## Dependence of the minimum direct gap of HfGeO4 (I4_1/a) on the pressure

I looked for the pressure at which the minimum direct gap of HfGeO4 (I4_1/a) reaches 4.60 eV, within 0.02 eV, by calculating it with optB88-vdW in CP2K. Prior to these calculations, the crystal structures were relaxed with r2SCAN. Only 0, 5, 10 and 20 GPa can be used as settings.

The first run, at 0 GPa, gives 4.55 eV. The value from the first run, taken at an end of the range, was too low. The settings left to try all lie on the same side of it. Of these, 5 GPa is next, with a result of 4.66 eV. Between the neighbouring settings 0 GPa and 5 GPa the result crosses the target of 4.60 eV, but neither run falls within the tolerance. Of the two, 0 GPa is closer, at 4.55 eV. Interpolating linearly, I estimate that the target would be reached at about 2.3 GPa.